Effect of strain along [0001] under uniaxial stress on the volume per atom of AlAg (WC type)

This section determines the strain along [0001] under uniaxial stress at which AlAg (WC type) has a volume per atom of 17.099 Å³, within 0.009 Å³, using PBE in VASP. Calculations can only be run at 0, +0.8, +1.6 and +2.4 %.

Starting at 0 %, the calculation yields 16.929 Å³.

It is known that stretching a crystal usually gives it more volume. As the current value is too low, the next setting is +1.6 %, and it gives 17.046 Å³.

From a linear estimate through the last two runs, the target lies at about +2.32 %. The closest setting, +2.4 %, gives 17.101 Å³.

That is close enough to 17.099 Å³, so the search stops after three runs.